Screening crystals that contain sulfur for a wanted band gap

Which of these 9 crystals that contain sulfur reaches a band gap of 2.30 eV (within 0.10 eV)? We check one candidate after another with HSE06 calculations in the unnamed plane-wave code. From previous calculations, we already know the volume per atom of every candidate. They are listed below.

```
candidate    structure  volume per atom (Å³)
LaS          rock salt                 25.08
ZnS        zinc blende                 19.98
MgS        zinc blende                 22.74
SnS        zinc blende                 34.02
PbS            WC type                 26.89
MgS          rock salt                 17.61
MoS2          P6_3/mmc                 20.13
CdHgS2           P-4m2                 25.71
Sn2TeS          P4/mmm                 28.72
```

For crystals that contain sulfur, earlier results suggest that the volume per atom and the band gap tend to move in opposite directions: a larger volume per atom mostly means a smaller band gap. That guides which candidate to try.

The first candidate is PbS, and its band gap comes out as 0.53 eV.

That is too low. The next candidate, MoS2, has a smaller volume per atom (20.13 Å³) and gives 1.97 eV.

From the last two results, a straight line suggests a volume per atom of about 18.58 Å³. Among the remaining crystals, MgS (rock salt) with 17.61 Å³ is closest. It gives 3.80 eV.

A straight line through the last two results puts the target at a volume per atom of about 19.68 Å³. Of the candidates left, ZnS comes nearest (19.98 Å³), and it gives 3.28 eV.

We stopped here without a match. Going by the results so far and the rule we searched with, the crystal we want should have a volume per atom between 19.98 Å³ and 20.13 Å³, but none of the untried candidates falls in that range. The closest we got was MoS2, at 1.97 eV.